Which of 9 films with (10-10) faces has an electron affinity of 3.024 eV, to within 0.080 eV? Candidates are calculated one after another with PBEsol in GPAW. The table below shows the band gap of each candidate, as obtained in earlier calculations.

```
candidate	crystal structure	film	band gap (eV)
SiSn(10-10)	P-3m1	7.3 Å, H-capped	0.90
LiBr(10-10)	wurtzite	10.7 Å	4.87
HgSe(10-10)	wurtzite	3.8 Å	0.88
LuF3(10-10)	P-3m1	13.4 Å	6.60
HgS(10-10)	P6_3mc	3.6 Å	0.81
BaNaBi(10-10)	P-62m	7.4 Å	0.29
InP(10-10)	wurtzite	7.2 Å	1.18
Al6SbAs5(10-10)	P31m	12.2 Å	1.31
CuI(10-10)	wurtzite	7.3 Å	1.59
```

For films with (10-10) faces, previous results show a tendency for the electron affinity to be smaller where the band gap is larger. This is used to guide the search.

The initial calculation, for Al6SbAs5(10-10), returns 3.957 eV.

With the value too high, LiBr(10-10) is chosen next for its larger band gap of 4.87 eV. The calculation returns 2.218 eV.

This lies below the target. With its smaller band gap of 1.59 eV, CuI(10-10) is calculated next and gives 3.059 eV.

With this result inside the tolerance, the crystal sought has been found after three runs.